### Finding the thickness of a film with (110) faces that gives MgVO3 (Cmcm) the wanted electron affinity

At which thickness of a film with (110) faces does the electron affinity of MgVO3 (Cmcm) come to 2.308 eV, within 0.004 eV? We answer this with calculations using HSE06 in the unnamed code. The settings available for the runs were 4.7, 9.3, 14 and 18.6 Å, and no others.

The first run, at 9.3 Å, gives 2.238 eV. This is too low, but a single point does not show the direction, so we make a second run at 4.7 Å. The result is 2.310 eV. With this result inside the tolerance, we can stop the search.